The aim was to identify, among 12 gallium vacancies, a crystal whose defect formation energy is 2.0 eV to within 0.1 eV, with each candidate calculated in turn by PBE in the unnamed code.

Earlier calculations provide the outward shift of the neighbours for every candidate, as summarized below.

```
candidate    crystal structure                                                defect  mean outward shift of neighbours (Å)
GaSe                         –                   Ga vacancy, sheet, cell of 63 atoms                                -0.284
Ga4B2SbP5                 P3m1            Ga vacancy (site 1 of 4), cell of 35 atoms                                -0.334
Ga8AuSb                     C2            Ga vacancy (3-fold site), cell of 29 atoms                                -0.079
AlGaBAs3                  P3m1                          Ga vacancy, cell of 23 atoms                                -0.232
AlGa2In3As6                 Cm            Ga vacancy (site 2 of 2), cell of 35 atoms                                -0.197
ScAl3Ga2N6                C2/m                          Ga vacancy, cell of 35 atoms                                 0.109
GaP                zinc blende                          Ga vacancy, cell of 31 atoms                                -0.095
Sc2GaN3                   P3m1            Ga vacancy (site 1 of 2), cell of 35 atoms                                 0.487
Ga2SbAs                  P-4m2                          Ga vacancy, cell of 31 atoms                                -0.300
GaAlP2                  Pmn2_1                          Ga vacancy, cell of 31 atoms                                -0.062
Ga3InAs4                  Amm2            Ga vacancy (site 2 of 2), cell of 31 atoms                                -0.183
Ga2In2Sb3As                R3m  Ga vacancy (next to 1 As and 3 Sb), cell of 31 atoms                                -0.240
```

Since earlier results for gallium vacancies show that a larger outward shift of the neighbours mostly goes with a higher defect formation energy, the candidates are chosen with this in mind.

Calculated first, the Ga vacancy in GaSe has a defect formation energy of 2.6 eV. As the result is too high, the Ga vacancy in Ga4B2SbP5 was taken next because of its smaller outward shift of the neighbours, -0.334 Å, and it gives 2.0 eV. Since this lies within the tolerance, this crystal is the one that was looked for, and two runs were needed in all.